# Which value of the pressure gives Al6AsP5 (P-4m2) the required maximum zone-centre phonon frequency without LO shift

Let us find the pressure at which Al6AsP5 (P-4m2) reaches a maximum zone-centre phonon frequency without LO shift of 477.2 cm⁻¹, to within 1.0 cm⁻¹. We try settings one at a time, calculating each with VASP at the PBEsol level. Keep in mind that results can be obtained for 0, 1, 2, 3 and 4 GPa only, so those are the settings we can check.

Run one is at 0 GPa and yields 472.1 cm⁻¹. We began at one end of the range and got a value below the target. The search can only continue in one direction now. Trying 2 GPa gives 482.9 cm⁻¹. The last two runs define a straight line that meets the target at around 0.9 GPa. At 1 GPa, the closest setting, we get 477.6 cm⁻¹. That is within the tolerance of the target, so no further runs are needed.

All of the runs so far are collected in the following table, listed in the order they were made.

```
pressure (GPa)  max. phonon at Γ, no LO shift (cm⁻¹)
0                                              472.1
2                                              482.9
1                                              477.6
```